Finding the biaxial strain in the (001) plane that gives AlB2N3 (P-4m2) the wanted volume per atom

The aim is to find the biaxial strain in the (001) plane at which AlB2N3 (P-4m2) reaches a volume per atom of 7.35 Å³, to within 0.01 Å³. We use OFR2 calculations, run in VASP. Calculations are only available at the following settings: 0, +0.5, +1 and +1.5 %.

The first run, at +1.5 %, gives 7.51 Å³.

So far the result is too high. We know that stretching a crystal usually gives it more volume, and that points the search toward +1 %. The run with +1 % gave 7.46 Å³.

The linear estimate from the last two runs is about −0.10 %. The nearest setting we can use is 0 %, and it gives 7.35 Å³.

That is inside the tolerance for a target of 7.35 Å³, so we stop after three runs.